For Ge3SnO8 (P2), the aim is a band gap of 2.9 eV, within 0.1 eV, and the quantity to be varied is the share of Ge replaced by Si. The calculations were carried out at the PBEsol level in Quantum ESPRESSO 7.5. Calculations are, however, available only at 0, 33.3, 66.7 and 100 %, so the answer must be drawn from these settings alone.

A first calculation at 100 % produces 3.7 eV. At the extreme setting tried first, the value came out too high. This leaves only the settings on one side of it, and of these 66.7 % is the next to be tried, yielding 2.9 eV. With the target met to within the tolerance, nothing further is required.